At which biaxial strain in the (001) plane does the density of Ga3Fe (P4_2/mnm) reach 6.768 g/cm³, within 0.010 g/cm³? Calculations with PET-OMat-S in UPET answer this. The possible settings are -1.2, 0, +1.2 and +2.4 %, and no others.

The run at 0 % comes first and gives 6.846 g/cm³. So far the result is too high, and stretching a crystal usually lowers its density. The search therefore moves to +2.4 %, with 6.702 g/cm³. A straight line through the last two runs reaches the target near +1.3 %. The nearest available setting, +1.2 %, gives 6.771 g/cm³. The target, 6.768 g/cm³, is met within tolerance, and the search ends.